Target: a band gap of 0.590 eV (within 0.009 eV) for Sc3In2N5 (R-3m). The strain along [0001] under uniaxial stress is varied and each setting is calculated with vdW-DF-C09 in SIESTA 5.4.2. All crystal structures are those relaxed with PBEsol before the present runs. The entries for this crystal cover -2, -1, 0, +1 and +2 % and no other settings.

Starting at 0 %, the run gives 0.633 eV.
Since the result exceeds the target and a single run cannot show the direction, -2 % is tried next. The result is 0.727 eV.
A linear estimate through the last two points gives about +0.9 %, so the next run is at +1 %. It yields 0.585 eV.
The result meets the target of 0.590 eV within the tolerance. The search is complete.